The task is to find the biaxial strain in the (001) plane that brings the volume per atom of SiSn2Pb (Pmm2) to 34.4 Å³ within 0.1 Å³. I use LAK in VASP for each run. For the calculations, I am limited to -1.5, -0.75, 0, +0.75 and +1.5 %.

My first calculation is at 0 %, and the result is 34.8 Å³.

The result is too high. I know that stretching a crystal usually gives it more volume, so the next setting is -1.5 %. It gives 34.2 Å³.

A straight line through the last two runs reaches the target at about -1.00 %. The nearest available setting is -0.75 %, which gives 34.5 Å³.

This satisfies the tolerance, so no further run is needed.

The table below lists every run I made, in the order I made them.

```
strain (%)  volume per atom (Å³)
0                           34.8
-1.5                        34.2
-0.75                       34.5
```